Among 12 crystals of space group P-6m2, we look for one whose elastic constant C44 lies within 3 GPa of 54 GPa. The calculations use MACE 0.3.16 at the MACE-MPA-0 level, one candidate at a time. Earlier calculations give the following values of volume per atom for the candidates.

\begin{tabular}{lr}
\hline
candidate & volume per atom (Å³) \\
\hline
Ca4As2Se & 36.57 \\
Li2SnPbO4 & 14.56 \\
WMo3N4 & 9.93 \\
TiCo2Pt2Ge & 14.18 \\
LaGaGe & 23.45 \\
Y2Te2Se & 36.62 \\
MgZnO2 & 11.54 \\
CaZnO2 & 14.34 \\
NiPdRu2Si2 & 12.84 \\
Pd2Ru2SiGe & 13.92 \\
Al5CuRu4 & 13.87 \\
Cu3Pd3Sn2 & 15.65 \\
\hline
\end{tabular}

The choice of candidate is guided by earlier results for crystals of space group P-6m2: in these, the volume per atom and elastic constant C44 mostly move in opposite directions, so a larger volume per atom points to a lower elastic constant C44.

We begin with NiPdRu2Si2, which gives 77 GPa.

Since the value is too high, Cu3Pd3Sn2 is tried next because of its larger volume per atom of 15.65 Å³. Its result is 37 GPa.

From the last two results, a linear estimate places the target at about 14.46 Å³ in volume per atom. Among those left, Li2SnPbO4 is nearest, with 14.56 Å³, and returns 36 GPa.

The rule of thumb fails for Li2SnPbO4, whose result lies further from the target. The volume per atom alone does not decide the outcome, and the search carries on. Since the value is too low, Al5CuRu4 is tried next because of its smaller volume per atom of 13.87 Å³. Its result is 85 GPa.

Too high. The next choice is CaZnO2, whose volume per atom of 14.34 Å³ is larger, and it yields 55 GPa.

This is the crystal the search was looking for, so it ends here.